The aim is to find which of 12 crystals of space group Cm has a band gap of 1.17 eV, within 0.09 eV. The band gap is calculated for one candidate at a time with HSE06@PBE in GPAW 26.7.0. The calculations used crystal structures that had been relaxed beforehand with PBE.

The candidates and their known mean atomic masses are listed in the table.

```
candidate	mean atomic mass (u)
Al5GaAs6	54.5
Sr2Ca2LiGaAs4	63.2
MgCd5Te3Se2S	96.6
Mg2Cd3Te4S	92.8
ZrSiC2	35.8
Al3Ga2Sb5	82.9
Mg2ZnSi3N6	23.5
Al8GaInAs10	57.5
InB2N3	29.7
BaSrIn2O5	59.4
Zn4CdO5	45.4
Mg4CdO5	29.0
```

The next candidate was chosen using a trend from earlier results for crystals of space group Cm: a higher mean atomic mass mostly goes with a smaller band gap. We start with BaSrIn2O5, which gives a band gap of 2.15 eV. The value lies above the target. The next candidate, Al3Ga2Sb5, has a higher mean atomic mass of 82.9 u and gives 1.19 eV. The result matches the target of 1.17 eV within the tolerance, so this crystal is the one sought.